Using LDA in SIESTA, I vary the biaxial strain in the (0001) plane until the mean nearest-neighbour distance of MgTe (wurtzite) is 2.7275 Å to within 0.0020 Å. For this, I am restricted to runs at -4.5, -3, -1.5 and 0 %.

Run 1 at 0 %: 2.7753 Å.

The current value is too high, and stretching a crystal usually moves its atoms apart. That points me to -3 %, which came out at 2.7415 Å.

Drawing a straight line through the last two points puts the target near -4.2 %. At -4.5 %, the nearest available, the result is 2.7266 Å.

Close enough to 2.7275 Å. Search done.